The task is to find the strain along [110] under uniaxial stress at which SiC (zinc blende) has a volume per atom of 10.194 Å³, to within 0.010 Å³. The calculations use PBEsol in Quantum ESPRESSO. The choice of settings is limited to -2, -1, 0, +1 and +2 %.

We start at +1 % and obtain 10.403 Å³. It is known that stretching a crystal usually gives it more volume. The value so far is too high, so the next run uses −1 %, with a result of 10.261 Å³. The last two runs define a line that meets the target near −1.9 %. Running at −2 %, the nearest setting, gives 10.188 Å³. The deviation from the target of 10.194 Å³ is within the tolerance, so no further runs are needed.